A crystal with the wanted transverse speed of sound, picked from crystals of space group P3m1

Goal: find which of 10 crystals of space group P3m1 has a transverse speed of sound of 2.295 km/s, within 0.080 km/s. We calculate the transverse speed of sound one candidate at a time with SevenNet-0 in SevenNet. Known mean atomic mass values for the candidates:

```
candidate    mean atomic mass (u)
AlGa3In2P6                     54
Al3InC2O2                      31
ScInN2                         47
Hg6TeSe5                      144
ZrWN                           96
AlGa3In2As6                    76
ZnInNiAs                       78
TiNbC                          51
MgCd3Te2Se2                    97
ZrHfTaN3                       82
```

Earlier work on crystals of space group P3m1 suggests a rule of thumb: where the mean atomic mass is higher, the transverse speed of sound is mostly lower. We follow it here.

ZnInNiAs goes first and gives 1.346 km/s.

Too low, so we chose ScInN2, with a lower mean atomic mass of 47 u. It gives 2.911 km/s.

A straight line through the last two results puts the target at a mean atomic mass of about 59 u. Of those left, AlGa3In2P6 (54 u) is closest, and it gives 2.681 km/s.

The linear estimate points to a mean atomic mass of about 66 u. Closest among the rest is AlGa3In2As6, with 76 u. Result: 2.045 km/s.

Search closed after four runs without a hit. Going by the results so far and the rule we used to steer the search, the crystal we want should have a mean atomic mass between 54 u and 76 u, but none of the remaining candidates falls in that window. The closest was AlGa3In2As6, at 2.045 km/s.